Biaxial strain in the (001) plane and the maximum zone-centre phonon frequency without LO shift of ZrTiO4 (I-4m2)

Target: a maximum zone-centre phonon frequency without LO shift of 592.73 cm⁻¹ ± 3.00 cm⁻¹ for ZrTiO4 (I-4m2). Setting varied: biaxial strain in the (001) plane. Method: PBE in VASP. Runs are available only at -1, 0, +1 and +2 %.

Run 1 at 0 %: 635.23 cm⁻¹. The value exceeds the target. With a single point the direction is unknown, so the next run is at +1 %, giving 614.18 cm⁻¹. A linear estimate from the last two runs puts the target near +2.0 %. The closest setting available is +2 %, and it yields 592.90 cm⁻¹. The result matches the target of 592.73 cm⁻¹ within the tolerance, so the search stops after three runs.